This section searches for the strain along [001] under uniaxial stress at which FePt3 (P4/mmm) has a uniaxial stress of -0.68 GPa, within 0.20 GPa. The runs use SevenNet-0 in SevenNet 0.13.0. Results are available for -1.6, -0.8, +0.8 and +1.6 %, and nowhere in between.

First, at +0.8 %: 0.82 GPa. So far the result is too high, and more stretching needs more tensile stress. This points to -1.6 % as the next setting. It gives -1.46 GPa. A straight line through the last two runs reaches the target at about -0.78 %. The nearest available setting is -0.8 %, which gives -0.75 GPa. This is within the tolerance, so the search ends here.